# Finding the biaxial strain in the (001) plane that gives Ba2TiSnO6 (Fm-3m) a target volume per atom

The goal is a volume per atom of 13.50 Å³, within 0.03 Å³, for Ba2TiSnO6 (Fm-3m), and the setting we vary is the biaxial strain in the (001) plane. All runs use PBEsol in VASP. The calculations can only be carried out at -0.8, 0, +0.8 and +1.6 %, so the answer has to come from among these settings.

The search begins at +1.6 %, where the value is 13.55 Å³. Our current value is too high. Physics points the way here: stretching a crystal usually gives it more volume. Following that, we moved to +0.8 % and obtained 13.40 Å³. Between the neighbouring settings +0.8 % and +1.6 % the result passes the target of 13.50 Å³, yet neither of them lands within the tolerance. The closest we can get is +1.6 %, which gives 13.55 Å³. A linear estimate between the two places the target at about +1.33 %.